### Selection among crystals of space group F-43m of a crystal with a prescribed Debye temperature

A Debye temperature of 356.9 K, within 10.0 K, is to be found among 8 crystals of space group F-43m. Calculations with LDA in CP2K 2026.2 are carried out for one candidate at a time. The following table gives the mean atomic mass of the candidates, which is available before any calculation is made.

| candidate | mean atomic mass (u) |
|---|---|
| SnSiO4 | 35.13 |
| ZrSiO4 | 30.55 |
| ZnIn4CdO8 | 54.65 |
| RbKAlAgF6 | 37.34 |
| TiSiO4 | 23.32 |
| CsRbAgSbCl6 | 66.07 |
| SiCO4 | 17.35 |
| SiGeO4 | 27.45 |

Earlier results for crystals of space group F-43m show that those with a higher mean atomic mass mostly have a lower Debye temperature. This is used to guide the choice of candidates.

A value of 450.2 K results for TiSiO4, the first candidate.

Since the value exceeds the target, a candidate with a higher mean atomic mass is chosen, namely ZrSiO4 (30.55 u). The calculation yields 354.1 K.

This crystal is therefore the one that was sought, and the search ends.